We used SIESTA 5.4.2 with vdW-DF-C09 to work out which pressure gave CuBiI2Br2 (P2/m) an effective electron mass of 0.377 mₑ, allowing 0.001 mₑ either way. The geometries came from an earlier relaxation with PBE+D3(BJ). Only the settings 0, 1.5, 3, 4.5 and 6 GPa are admissible for the calculations.

We started at 0 GPa and got 0.519 mₑ. That first run, at the outermost setting, gave a value that was too high. Nothing lay past it, so we went the other way to 1.5 GPa, and the result was 0.379 mₑ.

That step went the right way but not far enough, so we went further, to 4.5 GPa. It gave 0.362 mₑ. With the target caught between the runs at 1.5 GPa and 4.5 GPa, the next step was 3 GPa, between them. The result was 0.377 mₑ. That was within the tolerance, so we stopped there.